**Search among crystals of space group Imm2 for a given minimum direct gap**

Which of 8 crystals of space group Imm2 has a minimum direct gap of 3.57 eV, within 0.10 eV? Candidates are calculated one at a time with LDA in SIESTA 5.4.2. All calculations use structures relaxed earlier with PBEsol.

The mean atomic mass is available for all candidates beforehand:

| candidate | mean atomic mass (u) |
|---|---|
| MgZrAl2O6 | 26.5 |
| CaZrAl2O6 | 28.1 |
| Ga2B3P5 | 32.7 |
| Ga2In3P5 | 63.9 |
| YScGaN3 | 40.9 |
| Mg6Zn2Te7Se | 78.0 |
| AlGaInSb3 | 96.1 |
| SrZrAl2O6 | 32.9 |

Within crystals of space group Imm2, candidates with a higher mean atomic mass have mostly shown a smaller minimum direct gap in earlier results, which directs the selection. Starting with SrZrAl2O6, the result is 3.42 eV. Since the value is too low, the next candidate is CaZrAl2O6, whose mean atomic mass is lower (28.1 u). Result: 3.55 eV. The search stops here, since this crystal matches 3.57 eV.